Here we want to know what volume per atom brings the pressure of ZnSe (zinc blende) to −1.3 GPa, within a tolerance of 0.4 GPa. Each step is a calculation with BLYP+D3(BJ) using VASP. You cannot pick any value you like here. Runs are possible at 21.391, 21.846, 23.212 and 24.122 Å³, and at no other settings.

Our first try is at 24.122 Å³, and it gives −3.2 GPa.

So far the value is too low. Since a smaller volume means a higher pressure, the next setting should lie on the side this points to, so we try 23.212 Å³. It gives −1.2 GPa.

This result is close enough to the target of −1.3 GPa, and the search stops here after two runs.

If we interpolate between the runs, the setting for exactly −1.3 GPa comes out at about 23.258 Å³.